# Share of Ge replaced by Sn as a handle on the mean nearest-neighbour distance of Ge3N4 (P6_3/m)

In this exercise, the share of Ge replaced by Sn is varied until the mean nearest-neighbour distance of Ge3N4 (P6_3/m) lies within 0.01 Å of 2.03 Å. The mean nearest-neighbour distance is calculated with PET-MAD-S 1.6+D3(BJ) in UPET 0.3.1. Runs can only be set up at the following settings: 0, 33.3, 66.7, 83.3 and 100 %.

We start at 0 % and obtain 1.83 Å.

Since the starting setting was an extreme one and its result came out too low, the search can only move in one direction. Trying 66.7 % gives 1.92 Å.

That moved in the right direction, though not far enough. Going further, to 83.3 %, gives 1.98 Å.

Drawing a straight line through the last two results gives an estimate of about 97 %. We run at 100 %, the nearest available setting, and get 2.03 Å.

With this, the result is within the tolerance and we stop after four runs.